Which strain along [0001] under uniaxial stress brings the transverse strain of In2O3 (R-3c) to -0.734 %, give or take 0.080 %? The calculations below, done with PET-OMat-S in UPET 0.3.1, settle it. As for the grid, it covers -3, -1.5, +1.5 and +3 % and nothing in between, since no other settings could be run.

First try: -1.5 %, which gives 0.374 %. Here the physics helps: a crystal that is stretched in one direction usually shrinks across it. With the current value too high, the search moves to +3 %, giving -0.756 %. With that, the target is met within tolerance and no further runs are needed. Between the runs, an interpolation puts exactly -0.734 % at roughly +2.91 %.